This section searches for the biaxial strain in the (010) plane that gives Ti2TaNbSi4 (Pmmm) a density of 6.41 g/cm³, with a tolerance of 0.01 g/cm³. All runs use PBE, as implemented in VASP 6.6.1. Calculations are available only at -1.6, -0.8, 0, +0.8 and +1.6 %.

A first calculation at 0 % gives 6.52 g/cm³.

The value so far is too high. Since stretching a crystal usually lowers its density, the next setting is +1.6 %, which gives 6.41 g/cm³.

With this result inside the tolerance, the search is complete after two runs.